The aim of this numerical experiment is to find the share of Sn replaced by Ge at which the volume per atom of MgSn3O4 (P2_1/m) reaches 14.46 Å³, within 0.10 Å³, using WC calculations in SIESTA 5.4.2. Only the settings 0, 16.7, 50, 83.3 and 100 % are admissible in the runs, which means that the search proceeds over these values alone.

The search opens with a run at 100 %, which gives 13.31 Å³.
The extreme setting used in the first run produced a value that was too low, which leaves only one side of the range open. The run with 83.3 % follows and gives 13.71 Å³.
Fitting a straight line to the last two results suggests a setting of about 52 %. The run at 50 %, which is closest to this estimate, gives 14.49 Å³.
Since this falls inside the tolerance, the search ends, after three runs in total.